To find the biaxial strain in the (100) plane at which HfV2H4 (I4_1/a) has a volume per atom of 8.038 Å³, within 0.020 Å³, a series of PBE calculations was run in VASP. Only the settings -2, -1, 0, +1 and +2 % were available for the runs.

The first run, at +1 %, gives 8.284 Å³. At this point the result is too high. It is known that stretching a crystal usually gives it more volume. This points the search toward 0 %, where the value is 8.204 Å³. According to a straight line through the previous two runs, the target lies at about -2.1 %. At -2 %, the setting closest to this, the calculation gives 8.048 Å³. This is within the tolerance of the target, so the search ends here.